Selection of crystals of space group Pmmm that contain copper by mean nearest-neighbour distance

Among 14 crystals of space group Pmmm that contain copper, one is sought whose mean nearest-neighbour distance equals 2.435 Å, to within 0.020 Å. Candidates are calculated one after another with PBEsol, using SIESTA. Each candidate's mean atomic mass has been determined previously and is shown below.

<table>
<tr><th>candidate</th><th>mean atomic mass (u)</th></tr>
<tr><td>CaCuSO</td><td>38</td></tr>
<tr><td>Ba2LaCu3O7</td><td>55</td></tr>
<tr><td>SrCuSO</td><td>50</td></tr>
<tr><td>AlCu3</td><td>54</td></tr>
<tr><td>NiCu3</td><td>62</td></tr>
<tr><td>Ba2YCu3O7</td><td>51</td></tr>
<tr><td>CoNiCuPt</td><td>94</td></tr>
<tr><td>Al4CoNi2Cu</td><td>43</td></tr>
<tr><td>CuRh3</td><td>93</td></tr>
<tr><td>Cu3Pt</td><td>96</td></tr>
<tr><td>TiCoCu2</td><td>58</td></tr>
<tr><td>CoNiCu2</td><td>61</td></tr>
<tr><td>NiCu8Pt3</td><td>96</td></tr>
<tr><td>NiCuPdSn</td><td>87</td></tr>
</table>

Among crystals of space group Pmmm that contain copper, previous calculations indicate that a higher mean atomic mass generally accompanies a larger mean nearest-neighbour distance. The search is directed accordingly.

The first candidate is NiCu3, and its mean nearest-neighbour distance comes out at 2.481 Å. This result is too high, so a crystal with a lower mean atomic mass is taken next: TiCoCu2, whose mean atomic mass is 58 u. It gives 2.360 Å. According to a straight line through the two most recent results, the target corresponds to a mean atomic mass of about 60 u. The candidate closest to this value is CoNiCu2, with 61 u, and it produces 2.448 Å. With this value the search is complete, as this crystal meets the requirement.